Target elastic constant C11: a search through crystals that contain mercury

Calculations with PET-MAD-S 1.6 in UPET were run on 10 crystals that contain mercury, one at a time, to find one whose elastic constant C11 reached 32 GPa within 2 GPa. Earlier calculations had given the mean nearest-neighbour distance for every candidate. These values are listed below.

```
candidate            mean nearest-neighbour distance (Å)
SrHgBr3 (R3c)                                      3.026
SrHgF3 (R3c)                                       2.431
HgCdTe2 (P3m1)                                     2.841
Ba4CdHgSn2 (R-3m)                                  3.642
Cd2Hg6Te6SeS (R3m)                                 2.721
ZnHg2Te3 (I-4m2)                                   2.751
Hg4Te3S (P-4m2)                                    2.756
SrHgCl3 (R3c)                                      2.904
MgHg4Te3Se2 (I-4m2)                                2.741
BeHgS2 (P4/mmm)                                    2.571
```

Among crystals that contain mercury, a larger mean nearest-neighbour distance had mostly gone with a lower elastic constant C11 in earlier results. The search was steered by this.

Started with Cd2Hg6Te6SeS, which gave 62 GPa. Since the value was too high, the next candidate needed a larger mean nearest-neighbour distance. SrHgBr3, at 3.026 Å, was run and gave 31 GPa. That matched the target of 32 GPa within the tolerance, and the search among crystals stopped here.